Exercise: at which pressure does the shortest interatomic distance of GaN (P-6m2) reach 2.162 Å, within 0.002 Å? Calculations with PBEsol in the unnamed code answer this. The available settings are limited to -2, -1, 0, 0.3, 0.7, 1.5, 5, 7.5 and 10 GPa.

A first run at 0 GPa yields 2.155 Å. The value is too low. We know that pressure usually brings the atoms closer together, so −1 GPa is the setting to try, and it yields 2.159 Å. The last two runs, joined by a straight line, meet the target at about −1.75 GPa. At −2 GPa, the nearest setting, the result is 2.163 Å. This lies within the tolerance, so the search ends after three runs.